## Finding a given electron affinity among films that contain iodine

We look for an electron affinity of 1.39 eV, within 0.10 eV, among 10 films that contain iodine. Each candidate gets its own PBEsol calculation in SIESTA 5.4.2.

Earlier calculations give the mean nearest-neighbour distance for each candidate. The values are listed below.

```
candidate        crystal structure                     film  mean nearest-neighbour distance (Å)
KIO3(010)                   P2_1/m                    9.6 Å                               2.0287
CsTlICl(110)                  P4mm                    6.8 Å                               3.0838
Zn2PI(11-20)                  P3m1                    8.1 Å                               2.3871
KInI2(010)                       –   12 Å, K at the surface                               3.3360
NaInI2(010)                      –  12 Å, Na at the surface                               3.1762
InI(010)                         –  12 Å, In at the surface                               3.2276
NaIO4(001)                  I4_1/a                    8.8 Å                               1.9419
Cs2PtI2Br4(110)                  –    8 Å, I at the surface                               2.7778
BaSrI2F2(11-20)               R-3m                    8.5 Å                               2.8271
InTlI2(010)                      –  12 Å, Tl at the surface                               3.2681
```

For films that contain iodine, mean nearest-neighbour distance and electron affinity mostly move in opposite directions in earlier results. A larger mean nearest-neighbour distance thus points to a smaller electron affinity. This rule is limited to films that contain iodine.

The search begins with BaSrI2F2(11-20). The result is 1.86 eV. This is too high. The next candidate should have a larger mean nearest-neighbour distance. CsTlICl(110), at 3.0838 Å, gives 1.40 eV. The result matches the target within the tolerance. The search ends with this crystal after two runs.